## Tuning the volume per atom of GeSeS (P3m1) by strain along [0001] under uniaxial stress

This entry seeks the strain along [0001] under uniaxial stress at which GeSeS (P3m1) has a volume per atom of 20.86 Å³. A deviation of 0.02 Å³ is accepted. The runs use r2SCAN+D3(BJ) in GPAW 26.7.0. Each run must use one of the settings -1.5, -1, -0.5 and 0 %.

The first run, at 0 %, gives 21.09 Å³.

It is known that stretching a crystal usually gives it more volume. The value reached so far is too high. The next run therefore uses -1 %. Its result is 20.91 Å³.

A straight line through the last two runs reaches the target at about -1.28 %. The nearest available setting is -1.5 %. It gives 20.82 Å³.

The settings -1.5 % and -1 % are neighbours among those available. The target of 20.86 Å³ lies between their results. Neither result is within the tolerance. The closer of the two is -1.5 %, with 20.82 Å³. A straight line between the two results reaches the target at about -1.28 %.

The following table records each run described above, from first to last.

```
strain (%)  volume per atom (Å³)
0                          21.09
-1                         20.91
-1.5                       20.82
```